**A target effective hole mass among crystals of three elements**

We search 13 crystals of three elements for an effective hole mass of 2.1 mₑ, within 0.1 mₑ, running GLLB-SC in GPAW for one candidate at a time. Structural relaxation was done beforehand, with PBE. The candidates and their minimum direct gap, as found in earlier calculations, are these:

| candidate | minimum direct gap (eV) |
|---|---|
| HfSn3O8 (Pmmm) | 3.5 |
| HgPbS2 (R3m) | 1.6 |
| Ta3NbO10 (Pmm2) | 4.5 |
| Si5Ge6Sn (P-4m2) | 0.6 |
| Cu2HgI4 (I-42m) | 1.7 |
| KNa2S3 (Amm2) | 3.1 |
| Ti3PtS8 (R-3m) | 0.7 |
| Si14GeSn (P-42m) | 0.6 |
| KInTe2 (I4/mcm) | 2.1 |
| ZnGa2Se4 (I-4) | 2.4 |
| Ga2AsP (R3m) | 1.4 |
| AlIn2N3 (I-4m2) | 1.2 |
| MgGeSe2 (P3m1) | 0.9 |

Among crystals of three elements, a larger minimum direct gap has mostly gone with a larger effective hole mass in earlier results, and this guides which candidate we try.

1. For HfSn3O8, the first crystal calculated, the effective hole mass is 1.7 mₑ.
2. The result is below the target, which points to a crystal with a larger minimum direct gap. For Ta3NbO10, with a minimum direct gap of 4.5 eV, the value obtained is 2.1 mₑ.

This is the crystal we were looking for, so the search ends here.